**Search for a band gap target among crystals of space group Pmm2**

This section searches 11 crystals of space group Pmm2 for a band gap of 1.086 eV within 0.100 eV, calculating one candidate after another with mBJ in VASP 6.6.1. Structures: relaxed with PBE prior to these calculations.

The mean atomic mass of each candidate, known beforehand, is given in the table.

```json
[
  {"candidate": "SrZr2SnO6", "mean atomic mass (u)": 48},
  {"candidate": "GaInAsP", "mean atomic mass (u)": 73},
  {"candidate": "AlGaSbAs", "mean atomic mass (u)": 73},
  {"candidate": "ZrGeSn2O8", "mean atomic mass (u)": 44},
  {"candidate": "Zn2Cd2GeSnO8", "mean atomic mass (u)": 48},
  {"candidate": "Zr2HfSiO8", "mean atomic mass (u)": 43},
  {"candidate": "Zr3HfS8", "mean atomic mass (u)": 59},
  {"candidate": "Zr3HfSe8", "mean atomic mass (u)": 90},
  {"candidate": "Al2GaBN4", "mean atomic mass (u)": 24},
  {"candidate": "Ba2ZrTiO6", "mean atomic mass (u)": 51},
  {"candidate": "Zr3HfO8", "mean atomic mass (u)": 48}
]
```

In earlier results for crystals of space group Pmm2, the band gap mostly falls as the mean atomic mass rises: a higher mean atomic mass goes with a smaller band gap. The candidates are chosen accordingly.

1. Calculation begins with Zr3HfSe8, which gives 0.974 eV.
2. The result falls short of the target. The next candidate has a lower mean atomic mass: GaInAsP (73 u), giving 1.041 eV.

This is the crystal sought. The search is complete after two runs.